PBEsol calculations in GPAW locate the biaxial strain in the (100) plane that gives Ti2Nb2CN3 (Pmmm) a density of 6.99 g/cm³, within 0.01 g/cm³. We can run calculations only at -1, 0, +1 and +2 %.

A first calculation at +1 % returns 6.81 g/cm³. The current result is too low, and stretching a crystal usually lowers its density. The search therefore tries 0 % next and obtains 6.90 g/cm³. From the last two runs, a linear estimate gives about -1.0 %. The closest setting is -1 %, and it gives 6.99 g/cm³. That result meets the tolerance, and the search ends after three runs.